The task is to find which of 12 crystals that contain titanium has a Young's modulus of 192.46 GPa, within 10.00 GPa. We calculate the Young's modulus one candidate at a time with PET-OMat-S in UPET 0.3.1. The table below lists the formation energy of each candidate from earlier calculations.

\begin{tabular}{lr}
\hline
candidate & formation energy (eV/atom) \\
\hline
YTi2Si2 (P-3m1) & -0.4015 \\
TiAlAg2 (P4/mmm) & -0.0364 \\
Ti4Fe3Co (Im-3m) & -0.4133 \\
ZrTi2N3 (Cmmm) & -1.7346 \\
TiTaSi2 (Pmm2) & -0.3826 \\
BaLiTiH6 (F-43m) & -0.2157 \\
TiTaW2 (Cmm2) & -0.0066 \\
Zr3TiN4 (Pm-3m) & -1.7622 \\
TiNbCoSi2 (I-4m2) & -0.3844 \\
Ti2Co3PtSi2 (Pm) & -0.4658 \\
Li2TiCoAs2 (P-4m2) & -0.6554 \\
TiN (zinc blende) & -1.4861 \\
\hline
\end{tabular}

The choice draws on earlier results for crystals that contain titanium: where the formation energy is higher, the Young's modulus is mostly lower.

We start with TiTaW2, which gives 153.70 GPa. To raise the value, we pick a crystal with a lower formation energy, BaLiTiH6 at -0.2157 eV/atom. It gives 41.52 GPa. The value for BaLiTiH6 goes the wrong way despite its formation energy. The rule of thumb has limits, and the search carries on. To raise the value, we pick a crystal with a lower formation energy, TiN at -1.4861 eV/atom. It gives 195.05 GPa. That value meets the target, which identifies this crystal and ends the search.